### Tuning the lattice parameter c of KNaAl2Ge2 (P4mm) by pressure

The aim was to find the pressure at which KNaAl2Ge2 (P4mm) attained a lattice parameter c of 7.24 Å within 0.04 Å. Calculations were performed with PBEsol in VASP 6.6.1. Only the settings 0, 2, 4, 6 and 8 GPa were available for the calculations.

A first calculation was performed at 0 GPa and yielded 7.92 Å. It is known that pressure usually shortens the lattice parameters. As the current value was too high, 4 GPa was tried next and yielded 7.44 Å. Drawing a straight line through the last two points gave an estimate of about 5.7 GPa. The nearest available setting was 6 GPa, which gave 7.32 Å. A linear estimate based on the last two runs gave about 7.3 GPa, and the next calculation was made at the nearest setting, 8 GPa. It gave 7.22 Å. The target of 7.24 Å was thus met within the tolerance, and no further runs were made.